### Al2O3 (R-3c): volume per atom against share of Al replaced by Ti

The volume per atom of Al2O3 (R-3c) should come to 10.52 Å³, within 0.09 Å³. Runs with PBE in Quantum ESPRESSO 7.5 search for the share of Al replaced by Ti that gives it. The only available settings are 0, 25, 50, 75 and 100 %.

At 50 %, the first run gives 9.72 Å³.

This is below the target. With a single run the direction is unclear, so 100 % is tried next: 10.50 Å³. The target, 10.52 Å³, is reached within tolerance, so the search ends here after two runs.